### Finding the share of Al replaced by Ti at which Al2O3 (R-3c) reaches a given density

We want to find the share of Al replaced by Ti that brings the density of Al2O3 (R-3c) to 4.523 g/cm³, with a tolerance of 0.030 g/cm³, using MACE-MPA-0 calculations in MACE 0.3.16. Runs are available only at 0, 25, 50, 75 and 100 %, and no intermediate settings may be used.

Starting at 25 %, we find 4.071 g/cm³. We are below the target and do not yet know the direction to move in, so we calculate at 0 % as well and get 3.876 g/cm³. If the last two results are joined by a straight line, the target falls at about 83 %. We calculate at 75 %, the available setting nearest to it, and get 4.358 g/cm³. The value moved the right way, though not far enough. A run further on, at 100 %, gives 4.521 g/cm³. This is within the tolerance of the target, so the search ends here.